Which of 15 crystals that contain selenium has a Fermi velocity of 1.63 ×10⁵ m/s, within 0.30 ×10⁵ m/s? To answer this, candidates are calculated one after another using PBE in GPAW.

The mean atomic mass is already known for every candidate and is listed below.

| candidate | structure | mean atomic mass (u) |
|---|---|---|
| CoPdSe2 | R-3m | 80.8 |
| CdNiSe2 | R3m | 82.3 |
| ScSe | rock salt | 62.0 |
| ZnHgSe2 | R-3m | 106.0 |
| RbTiSeO | Pmm2 | 57.1 |
| AgTe2Se | I4/mmm | 110.5 |
| CdSnTeSe | R3m | 109.4 |
| SbSe | rock salt | 100.4 |
| Cu2SeO | P-6m2 | 55.5 |
| Zn2TeSe | Amm2 | 84.3 |
| Mn2TeSe | R3m | 79.1 |
| AgSe | zinc blende | 93.4 |
| TiCrSe2 | P-3m1 | 64.5 |
| FeSe | wurtzite | 67.4 |
| Cd2TeSe | P4/mmm | 107.8 |

For crystals that contain selenium, previous results indicate that the Fermi velocity is mostly higher where the mean atomic mass is higher, and the search makes use of this.

Starting with FeSe gives a Fermi velocity of 1.31 ×10⁵ m/s. The value falls short of the target, so the next candidate should have a higher mean atomic mass. Mn2TeSe, at 79.1 u, gives 1.68 ×10⁵ m/s. This crystal is therefore the one being looked for.